The objective is a mean nearest-neighbour distance of 2.1216 Å for Nb3W3C5 (Cm), to within 0.0010 Å, by adjusting the share of Nb replaced by Ta. Each run is a PBEsol calculation in GPAW 26.7.0. Only the following settings can be evaluated: 0, 33.3, 66.7 and 100 %.

An initial run is made at 100 % and gives 2.1397 Å.

With the first run at the limit of the range giving too high a value, the remaining settings all lie on one side of it. Of these, 33.3 % is taken next. The result is 2.1120 Å.

Using a linear estimate from the last two runs, the target lies at about 56 %. The nearest available setting, 66.7 %, gives 2.1217 Å.

The result agrees with the target of 2.1216 Å within the tolerance, so no further runs are needed.

The runs described above are listed below in the order in which they were made.

```
share replaced (%)  mean nearest-neighbour distance (Å)
100                                              2.1397
33.3                                             2.1120
66.7                                             2.1217
```